Screening crystals of space group P3m1 that contain palladium for a target density of states near the Fermi level

The question addressed here is which of 14 crystals of space group P3m1 that contain palladium has a density of states near the Fermi level of 0.28 states/eV per atom, within 0.04 states/eV per atom. The density of states near the Fermi level is calculated with LDA in FLEUR MaX-R8.1, one candidate at a time. All values refer to crystal structures that had been relaxed with PBEsol in an earlier step.

For all candidates, the mean atomic mass is available beforehand. The values are as follows.

| candidate | mean atomic mass (u) |
|---|---|
| InAuPdGe | 123 |
| NiAuPd2 | 117 |
| CuAgPdBi | 122 |
| InCuAuPd | 120 |
| NiAuPdGe | 109 |
| CuAgPdSb | 100 |
| InAgAuPd | 132 |
| Fe2Co5Pd3 | 73 |
| CoNiPd | 75 |
| InAu2Pd | 154 |
| InCuAgPd | 98 |
| MnFePd | 72 |
| CoNiPd2 | 83 |
| InAuPdSn | 134 |

Among crystals of space group P3m1 that contain palladium, a higher mean atomic mass has mostly gone with a lower density of states near the Fermi level in earlier results, and the search makes use of this. The search begins with CuAgPdBi, which gives 0.40 states/eV per atom. This is too high, so a crystal with a higher mean atomic mass is taken next: InAgAuPd, whose mean atomic mass is 132 u. It gives 0.30 states/eV per atom. This identifies the crystal sought, after two runs.